The question here is which biaxial strain in the (0001) plane brings the effective electron mass of ZrHfSe2S2 (P3m1) to 0.545 mₑ, within 0.010 mₑ. I ran GLLB-SC in GPAW to find it. Before these calculations I relaxed the structures with PBE+D3(BJ). The available runs cover -1.2, 0, +1.2 and +2.4 % and nothing in between.

My first calculation is at 0 %. It gives 0.577 mₑ. The result lies above the target. I do not yet know which way to go, so I try +1.2 %, which gives 0.647 mₑ. Wrong direction. At −1.2 %, on the other side, the result is 0.507 mₑ. This search has no successful setting. Between the neighbouring settings −1.2 % and 0 % the result passes the target of 0.545 mₑ, but neither run lands within the tolerance. I record 0 %, at 0.577 mₑ, as the closest. A straight line between the two results crosses the target at about −0.5 %.